# Locating a chosen effective hole mass within crystals that contain barium

Among 9 crystals that contain barium, I searched for one whose effective hole mass equals 1.20 mₑ to within 0.03 mₑ, using PBEsol calculations in GPAW 26.7.0, one candidate at a time.

From earlier calculations, I have the following values of band gap for the candidates.

| candidate | structure | band gap (eV) |
|---|---|---|
| Ba4TeSe3 | Pm-3m | 1.6 |
| Ba2WPbO6 | I4/m | 1.9 |
| BaSrHf2O6 | Fm-3m | 3.6 |
| BaPb2As2O8 | P1 | 3.2 |
| Ba3Hf2SnO9 | P4/mmm | 2.7 |
| BaZrSi2O7 | Imma | 2.1 |
| BaCdPF | P4/nmm | 1.0 |
| BaZrS3 | Pnma | 0.9 |
| BaLaBiH8 | C2 | 0.8 |

For crystals that contain barium, earlier calculations show that the effective hole mass mostly rises with the band gap: a larger band gap usually comes with a larger effective hole mass. This guided my choice. The effective hole mass of BaPb2As2O8, the first candidate, is 1.61 mₑ. The value is above the target. Moving to a smaller band gap, I calculated BaZrSi2O7, whose band gap is 2.1 eV, and found 1.08 mₑ. To raise the result, I turned to Ba3Hf2SnO9, which has a larger band gap of 2.7 eV. Its result is 1.21 mₑ. The search therefore ends here, with this crystal as the one sought.